**Setting the uniaxial stress of GaInP2 (P-4m2) through the strain along [001] under uniaxial stress**

The task is to find the strain along [001] under uniaxial stress at which GaInP2 (P-4m2) has a uniaxial stress of 0.8 GPa, within 0.1 GPa, using PBEsol in VASP. Calculations are available only at the following settings: -1, -0.5, +0.5 and +1 %.

The first run, at +0.5 %, gives 0.4 GPa. The result is too low, and because more stretching needs more tensile stress, the next setting is +1 %. It yields 0.8 GPa. With this value inside the tolerance, the search is complete after two runs.